The task was to set the pressure so that PbAs2O6 (P-31m) had a change in volume per atom of -2.4 %, within 0.3 %. Calculations with PBE in CP2K answered it. The available settings were 2.5, 5, 7.5 and 10 GPa. No others could be used.

At 7.5 GPa, the first run gave -6.1 %. The result fell short. We needed a second point, so we ran at 10 GPa. The value was -7.7 %. From the last two runs, a straight line gave about 1.7 GPa. We took 2.5 GPa, the closest available. It gave -2.2 %. That met the tolerance. The search was over after three runs.